Dependence of the lattice parameter a of In8As7P (I-42m) on pressure

The pressure required for the lattice parameter a of In8As7P (I-42m) to reach 6.079 Å, within a tolerance of 0.003 Å, is located by a series of MACE-MPA-0+D3(BJ) runs in MACE. No settings other than 0, 0.5, 1 and 2 GPa were available for the calculations.

A value of 6.097 Å results from the initial calculation at 0 GPa. The current value was too high. Given that pressure usually shortens the lattice parameters, a run at 0.5 GPa was carried out, and 6.081 Å was found. This result is within the tolerance, so the search was concluded.